The task is to find which of 11 crystals that contain zinc has a Young's modulus of 95.5 GPa, within 6.0 GPa. For this, the Young's modulus of one candidate after another is calculated with PBEsol+D3, using SIESTA. For each candidate, the volume per atom has been calculated before. The values are as follows.

```
candidate     structure  volume per atom (Å³)
ZnIn2SnO6            R3                12.107
Zn2TeSe            P3m1                25.249
LiZnN      half-Heusler                 9.368
ZnSiN2              R3m                10.329
Zn3Te2S           I-4m2                24.004
ZnS            wurtzite                18.742
CdZnS2              R3m                21.591
ZnGa2O4          spinel                10.367
Zn4S3O            P-43m                17.018
ZnO           rock salt                 9.397
Zn4SO3            P-43m                13.259
```

In earlier results for crystals that contain zinc, crystals with a larger volume per atom mostly showed a lower Young's modulus. Candidates are therefore picked with this trend in mind.

A value of 162.9 GPa is obtained for ZnIn2SnO6, the first candidate. The value is too high. The next candidate is therefore ZnS, whose volume per atom of 18.742 Å³ is larger, and 83.5 GPa is found for it. From the last two results, a straight line suggests a volume per atom of about 17.739 Å³. The candidate closest to this is Zn4S3O, with 17.018 Å³, and a value of 92.2 GPa is found. Since the result is close enough to the target, 95.5 GPa, this crystal is taken as the answer.